# Lattice parameter c of K2ZrWO6 (P4/mmm) as a function of pressure

At which pressure does the lattice parameter c of K2ZrWO6 (P4/mmm) reach 8.0034 Å, within 0.0090 Å? r2SCAN calculations in VASP are used to find out. The accessible settings are limited to 0, 3, 6, 9 and 12 GPa.

Starting from 0 GPa gives 8.1875 Å. Because pressure usually shortens the lattice parameters, a value that is too high points to 3 GPa as the next setting. That run gives 8.1286 Å. By a linear estimate, the target lies at about 9.4 GPa. The next run uses 9 GPa, the nearest available, and gives 8.0291 Å. The last step helped but fell short. The run at 12 GPa, further along, gives 7.9861 Å. No available setting reaches the target of 8.0034 Å within the tolerance. The target lies between the results at the neighbouring settings 9 GPa and 12 GPa, but neither is close enough. The closest is 12 GPa, with 7.9861 Å. A straight line between the two results reaches 8.0034 Å at about 10.8 GPa.

The runs, in the order in which they were made:

| pressure (GPa) | c (Å) |
|---|---|
| 0 | 8.1875 |
| 3 | 8.1286 |
| 9 | 8.0291 |
| 12 | 7.9861 |